Goal: find, among 12 crystals that contain gold, a crystal whose formation energy is -0.10 eV/atom within 0.02 eV/atom. Calculations use OFR2 in VASP, one candidate at a time.

Candidates and their known mean atomic mass:

| candidate | structure | mean atomic mass (u) |
|---|---|---|
| InAu3 | Fm-3m | 176.4 |
| HfAlAu | half-Heusler | 134.1 |
| CdAu2SnTe4 | I-42m | 141.9 |
| In7Au4Pd | P-43m | 141.5 |
| MnAu2Sn | Heusler | 141.9 |
| AuSn | NiAs type | 157.8 |
| AlGaAu2S4 | I-4 | 77.4 |
| BaAl2AuGe | I4mm | 92.2 |
| TiAlAu | half-Heusler | 90.6 |
| NiAuSn4 | P4/mmm | 121.8 |
| BaAuSi2Ge | I4mm | 92.6 |
| CuAu | CsCl type | 130.3 |

Guiding the choice: in earlier results for crystals that contain gold, those with a higher mean atomic mass mostly had a higher formation energy.

1. Starting with TiAlAu, the result is -0.50 eV/atom.
2. With the value too low, CdAu2SnTe4 comes next for its higher mean atomic mass of 141.9 u, and it gives -0.16 eV/atom.
3. The linear estimate from the last two results is a mean atomic mass of about 151.0 u. Of the crystals left, AuSn, at 157.8 u, is nearest, and it gives -0.16 eV/atom.
4. The result lies below the target, so the search moves to a higher mean atomic mass. InAu3, at 176.4 u, gives -0.10 eV/atom.

Found it. This crystal meets the tolerance after four runs.